## Looking through tin-doped crystals that contain nitrogen for the right change in volume per atom

The task is to find which of 8 tin-doped crystals that contain nitrogen has a change in volume per atom of -0.4 %, within 0.1 %. We shall calculate the change in volume per atom with SevenNet-l3i5+D3(BJ) in SevenNet, taking one candidate after another. From earlier calculations we already know the distance to the site's neighbours of each candidate:

| candidate | crystal structure | defect | mean distance to neighbours (Å) |
|---|---|---|---|
| Sc2Ga2InN5 | R3m | Sn-doped, cell of 40 atoms | 2.21 |
| Mg2PN3 | Cmc2_1 | Sn-doped, cell of 72 atoms | 2.00 |
| Ga2InN3 | P6_3mc | Sn-doped, cell of 36 atoms | 2.12 |
| AlN | wurtzite | Sn-doped, cell of 36 atoms | 2.10 |
| Ta3N5 | Cmcm | Sn-doped, cell of 48 atoms | 2.17 |
| Al2B3N5 | Cm | Sn-doped, cell of 30 atoms | 2.01 |
| LuSc2N3 | Immm | Sn-doped, cell of 30 atoms | 2.26 |
| ScInN2 | P3m1 | Sn-doped, cell of 36 atoms | 2.10 |

Earlier results for tin-doped crystals that contain nitrogen show that those with a larger distance to the site's neighbours mostly have a smaller change in volume per atom. We use this to guide our choice. First, Sn-doped Mg2PN3: the calculation gives 2.5 %. That is too high, so we pick a crystal with a larger distance to the site's neighbours: Sn-doped Sc2Ga2InN5, whose distance to the site's neighbours is 2.21 Å. It gives 1.6 %. Too high. Following the rule of thumb, we move to a larger distance to the site's neighbours and try Sn-doped LuSc2N3 (2.26 Å), which gives -0.3 %. That is close enough to the target of -0.4 %, so the search ends with this crystal.